One candidate at a time, the maximum zone-centre phonon frequency without LO shift of 12 crystals that contain phosphorus is calculated with PBEsol in VASP 6.6.1 until one lies within 20.00 cm⁻¹ of 713.91 cm⁻¹.

The table below lists the volume per atom for each candidate, taken from earlier calculations.

\begin{tabular}{lrr}
\hline
candidate & structure & volume per atom (Å³) \\
\hline
AlIn2P3 & Imm2 & 23.6 \\
Li2TaPO6 & R3 & 8.9 \\
Al4PN3 & R3m & 12.4 \\
Sr6SbPN2 & P4/mmm & 26.2 \\
Al2GaAsP2 & Imm2 & 21.2 \\
YGaSbP & Pmm2 & 28.8 \\
FePI & Pmn2\_1 & 17.4 \\
B4SbAsP2 & Pmm2 & 13.5 \\
Al3Ga2As3P2 & Cm & 21.8 \\
CaMg2PN & P4/mmm & 16.4 \\
Ga2PN & P-4m2 & 15.4 \\
In4SbAs2P & P-42m & 29.0 \\
\hline
\end{tabular}

Guiding the choice is a trend seen in earlier results for crystals that contain phosphorus, where a larger volume per atom mostly goes with a lower maximum zone-centre phonon frequency without LO shift.

Starting with CaMg2PN, the calculation gives 557.18 cm⁻¹. Too low. Next comes Al4PN3, whose volume per atom is smaller, at 12.4 Å³, and its result is 727.68 cm⁻¹. That value lies close enough to 713.91 cm⁻¹, and this crystal ends the search after two runs.